The task is to pick out, from 13 crystals that contain copper, a crystal whose longitudinal speed of sound is 5.6 km/s within 0.1 km/s. Candidates are run one after another with r2SCAN in the unnamed code.

The candidates and their volumes per atom, known from earlier runs:

```
candidate      structure  volume per atom (Å³)
Sr3Cu2PbO6           P-1                  14.6
Cu2HgSiTeSeS2         Cm                  22.2
NiCu              P4/mmm                  10.9
AlCuO2          P6_3/mmc                   9.9
ZrCuN2              P3m1                  11.9
Cu2O               Pn-3m                  12.8
FeCu3Se4           P-43m                  21.1
BaCu2S2           I4/mmm                  19.1
Ni3Cu3Sn2          P-6m2                  13.2
Cs2CuAuO2           C2/m                  28.2
Cu3N           ReO3 type                  13.6
TaCuW2              P4mm                  15.4
Cu2S               Pn-3m                  19.7
```

In earlier results for crystals that contain copper, a lower longitudinal speed of sound was mostly found together with a larger volume per atom. This steers the choice. First candidate: AlCuO2, longitudinal speed of sound 7.7 km/s. Result above target. Next candidate BaCu2S2, whose volume per atom of 19.1 Å³ is larger. It gives 4.5 km/s. The last two results, joined by a straight line, meet the target at a volume per atom of about 15.9 Å³. Of the remaining crystals, TaCuW2 (15.4 Å³) is closest. It gives 4.9 km/s. Going to a smaller volume per atom because the value is too low: Cu2O, volume per atom 12.8 Å³, result 4.7 km/s. This went the wrong way. Cu2O does not follow the rule, so there is more to it than the volume per atom. Search continues. Going to a smaller volume per atom because the value is too low: NiCu, volume per atom 10.9 Å³, result 5.6 km/s. This is the crystal sought (target 5.6 km/s). Search stopped after five runs.